Calculations with PBE in VASP 6.6.1 were used to find, among 12 films that contain magnesium, one whose minimum direct gap is 2.41 eV, within 0.07 eV. One candidate was calculated at a time.

For each candidate the mean nearest-neighbour distance was known beforehand from earlier calculations, as shown in the following table.

| candidate | crystal structure | film | mean nearest-neighbour distance (Å) |
|---|---|---|---|
| MgBeO2(11-20) | P3m1 | 7.6 Å | 1.68 |
| Mg3P2(111) | Pn-3m | 13.9 Å | 2.56 |
| MgBe2Pb2S5(100) | C2/m | 6.4 Å | 2.30 |
| MgZn2CdO4(010) | Cm | 5.1 Å | 1.95 |
| MgCd2Se3(10-10) | P6_3mc | 11.3 Å | 2.60 |
| MgCdSe2(10-10) | P6_3mc | 7.5 Å | 2.54 |
| Mg2Si(110) | antifluorite | 4.5 Å | 2.69 |
| MgO(110) | – | 10 Å, Mg at the surface | 2.06 |
| Mg4TeSe3(11-20) | R3m | 4.3 Å | 2.54 |
| Mg2ZnTe2S(11-20) | P3m1 | 6.5 Å | 2.55 |
| MgTiO3(001) | C2/m | 11.8 Å | 1.91 |
| MgZn3SeS3(11-20) | R3m | 3.9 Å | 2.30 |

Among films that contain magnesium, earlier results indicate that the minimum direct gap is mostly smaller where the mean nearest-neighbour distance is larger. This served as a guide in the search.

1. The first candidate taken was MgCdSe2(10-10), and its minimum direct gap came out as 1.42 eV.
2. To bring the result up, MgO(110) was taken next, as its mean nearest-neighbour distance of 2.06 Å is smaller. It gave 2.03 eV.
3. A straight line through the last two results puts the target at a mean nearest-neighbour distance of about 1.76 Å. Of the candidates left, MgBeO2(11-20) comes nearest (1.68 Å), and it gave 3.41 eV.
4. From a straight line through the last two results, a mean nearest-neighbour distance of about 1.96 Å would be needed. MgZn2CdO4(010), with 1.95 Å, is the closest of those left and gave 1.49 eV.
5. A linear estimate from the last two results places the target at a mean nearest-neighbour distance of about 1.82 Å. The nearest remaining candidate is MgTiO3(001), at 1.91 Å, which gave 2.42 eV.

With this value the target of 2.41 eV is reached within the tolerance, and this crystal was taken as the answer after five runs.